We are given 9 crystals of space group Pa-3 and wish to find one whose formation energy lies within 0.0500 eV/atom of -1.3772 eV/atom. The formation energy is computed for a single candidate at a time, with PBE in VASP.

The table below gives the volume per atom of each candidate, taken from earlier calculations.

```
candidate  volume per atom (Å³)
GeO2                      9.027
PdTe2                    24.904
AuSb2                    25.985
NbAs2                    21.566
PtP2                     15.832
MnTe2                    24.887
SnSe2O6                  16.375
SnS2O6                   14.824
SnTe2O6                  17.974
```

We are guided by earlier results for crystals of space group Pa-3: within this group, a larger volume per atom mostly goes with a higher formation energy.

The search opens with PdTe2, which gives -0.2884 eV/atom. Too high, so a smaller volume per atom is wanted. We take PtP2 (15.832 Å³), which yields -0.7164 eV/atom. That is too high, so we turn to a crystal with a smaller volume per atom: GeO2, whose volume per atom is 9.027 Å³. It gives -1.3919 eV/atom. With this result we have found the crystal sought, and the search ends.